### Finding the biaxial strain in the (0001) plane that gives HgSe (P3_221) the wanted in-plane stress

The target is an in-plane stress of 0.222 GPa for HgSe (P3_221), within 0.040 GPa, and the setting to be found is the biaxial strain in the (0001) plane. All runs use PBE+D3(BJ) in GPAW 26.7.0. Only the settings -1, -0.5, +0.5 and +1 % can be used for the calculations.

The first run, at -1 %, gives -0.453 GPa. With the result too low, the choice of the next setting follows from the fact that more stretching needs more tensile stress. Running -0.5 % gives -0.219 GPa. Drawing a straight line through the last two results gives about +0.44 % for the target. The closest setting that can be run is +0.5 %. It gives 0.211 GPa. With this result inside the tolerance, the search for 0.222 GPa is complete after three runs.